## Which biaxial strain in the (001) plane yields the wanted density in NaInO (P4/mmm)

The goal is the biaxial strain in the (001) plane at which NaInO (P4/mmm) has a density of 5.26 g/cm³, to within 0.02 g/cm³. Each run uses PBEsol in GPAW. The choice of setting is limited to -2.4, -1.2, 0, +1.2 and +2.4 %.

The first run, at 0 %, gives 5.14 g/cm³.

The result is too low, and stretching a crystal usually lowers its density. So −2.4 % is the next setting. It yields 5.37 g/cm³.

A straight line through the last two runs reaches the target near −1.3 %. The nearest available setting is −1.2 %, which gives 5.26 g/cm³.

That is within the tolerance, so no further run is needed. Total: three runs.